We search 16 zinc vacancies in crystals that contain selenium for a defect formation energy of 2.753 eV, allowing 0.060 eV. The candidates are calculated one after another with PET-OMat-S, using UPET. From earlier calculations we know the outward shift of the neighbours of each candidate. These values are collected below.

\begin{tabular}{lrrr}
\hline
candidate & crystal structure & defect & mean outward shift of neighbours (Å) \\
\hline
Zn3Cd2Se2S3 & R3m & Zn vacancy (site 3 of 3), cell of 29 atoms & -0.07 \\
MgZnSe2 & P3m1 & Zn vacancy (site 1 of 3), cell of 35 atoms & 0.01 \\
ZnCr2Se4 & spinel & Zn vacancy, cell of 27 atoms & -0.01 \\
Zn6TeSe3S2 & Pm & Zn vacancy (site 1 of 6), cell of 23 atoms & -0.09 \\
Zn4CdTe4Se & R3m & Zn vacancy (site 1 of 4), cell of 29 atoms & -0.10 \\
Zn2Cd2Te3Se & Pmm2 & Zn vacancy, cell of 31 atoms & -0.15 \\
Zn5CdSe3S3 & P3m1 & Zn vacancy (site 3 of 5), cell of 35 atoms & 0.09 \\
Zn2Cd2TeSe2S & P3m1 & Zn vacancy (next to 3 S and 1 Se), cell of 31 atoms & 0.04 \\
Zn2Cd3HgSe6 & P3m1 & Zn vacancy (site 1 of 2), cell of 35 atoms & 0.00 \\
Mg3Zn3SeS5 & P3m1 & Zn vacancy (next to 4 S), cell of 35 atoms & 0.04 \\
Zn4SeS3 & P3m1 & Zn vacancy (site 2 of 4), cell of 31 atoms & -0.06 \\
ZnCdSeS & Pmc2\_1 & Zn vacancy, cell of 31 atoms & -0.08 \\
Zn2InCuSe4 & I-42m & Zn vacancy, cell of 31 atoms & -0.12 \\
Zn2TeSe & P3m1 & Zn vacancy (next to 4 Se), cell of 31 atoms & -0.05 \\
Mg2Zn3SeS4 & R3m & Zn vacancy (site 3 of 3), cell of 39 atoms & 0.05 \\
ZnCd3Se3S & R3m & Zn vacancy, cell of 31 atoms & -0.14 \\
\hline
\end{tabular}

In zinc vacancies in crystals that contain selenium, as earlier results show, the defect formation energy is mostly higher where the outward shift of the neighbours is larger. This points to which candidate to take. For the first candidate, the Zn vacancy in MgZnSe2, the calculation gives 3.202 eV. Since the value is too high, we choose the Zn vacancy in Zn2TeSe, whose outward shift of the neighbours is smaller, at -0.05 Å. Its result is 2.618 eV. The value falls short of the target, which points to a crystal with a larger outward shift of the neighbours. The Zn vacancy in ZnCr2Se4 has -0.01 Å, and its calculation gives 1.585 eV. The rule of thumb fails for the Zn vacancy in ZnCr2Se4, whose result moved away from the target. So the outward shift of the neighbours is not the whole story. We continue the search. Since the value is too low, we choose the Zn vacancy in Zn2Cd3HgSe6, whose outward shift of the neighbours is larger, at 0.00 Å. Its result is 2.770 eV. No further crystals need to be checked, since this one is within the tolerance of the target.